### A target band gap among crystals of space group Pm

Which of 10 crystals of space group Pm has a band gap of 0.46 eV, within 0.10 eV? To answer this, candidates are calculated one after another with r2SCAN in the unnamed plane-wave code.

For every candidate, the mean atomic mass is known beforehand, as shown below.

| candidate | mean atomic mass (u) |
|---|---|
| Ni3PdSi3Ge | 54.92 |
| Si3Ge5 | 55.93 |
| Ti4W3MoSi8 | 66.48 |
| SiSn5N8 | 52.41 |
| TiSi4GeN8 | 24.64 |
| Ta7NbC2N2 | 117.63 |
| Li4Cd2GeSnS8 | 43.77 |
| YAl2GaN4 | 33.58 |
| Ti4Ni3IrSi4 | 56.01 |
| Ni3PdIr4Si5Ge3 | 88.11 |

Among crystals of space group Pm, a higher mean atomic mass has mostly come with a smaller band gap in earlier results. The search used this to decide which candidate to try.

1. The first candidate is Ni3PdIr4Si5Ge3, and its band gap comes out as 0.00 eV.
2. This is too low, so a crystal with a lower mean atomic mass is next: Ti4W3MoSi8, whose mean atomic mass is 66.48 u. It gives 0.00 eV.
3. Since the value is too low, the next candidate is Si3Ge5, with a lower mean atomic mass of 55.93 u. Its result is 0.46 eV.

The calculation for Si3Ge5 gives 0.46 eV, which meets the target of 0.46 eV. In total, three runs were needed.